Goal: the biaxial strain in the (111) plane that brings the basal-plane Drude plasma energy of ZnCu (CsCl type) to 9.834 eV, within 0.009 eV. Each run is a calculation with PBEsol in the unnamed code. Runs are possible only at the following settings: -2, -1, +1 and +2 %.

First run: at -1 %, the value is 9.791 eV. The result lies below the target, and the direction is not yet known. A run at +1 % gives 9.727 eV. A linear estimate from the last two points puts the target near -2.3 %. I run at -2 %, the closest setting, and get 9.830 eV. The result is within the tolerance, so no further runs are needed. The search took three runs in total.